Screening crystals of space group Amm2 for a target effective electron mass

Here we search 13 crystals of space group Amm2 for an effective electron mass of 0.39 mₑ, allowing 0.03 mₑ either way. Every calculation is a PBEsol run in the unnamed plane-wave code, made for one candidate before moving on. For each candidate the minimum direct gap has been calculated before, and the values are listed in the table.

```
candidate    minimum direct gap (eV)
KZr2AlO6                        3.57
AlInB2P4                        0.30
KLaHf2O6                        3.68
Al2In2SbP3                      0.55
KScZr2O6                        3.80
Ag5S4NCl2                       0.79
ZrHf3O8                         4.45
In4SiSnO10                      1.54
BaSn2PbO6                       1.75
Mg7ZnTe2Se6                     1.67
MgCdH3F                         2.23
MgZnH3F                         2.00
SrCaTi2O6                       2.47
```

Previous results for crystals of space group Amm2 suggest that a larger minimum direct gap generally accompanies a larger effective electron mass. The choice of candidate is guided by this. We begin with In4SiSnO10, and its effective electron mass is found to be 0.22 mₑ. To bring the value up, we move to MgCdH3F, whose minimum direct gap of 2.23 eV is larger. Its result is 0.39 mₑ. This is the crystal that meets the target of 0.39 mₑ, and we stop after two runs.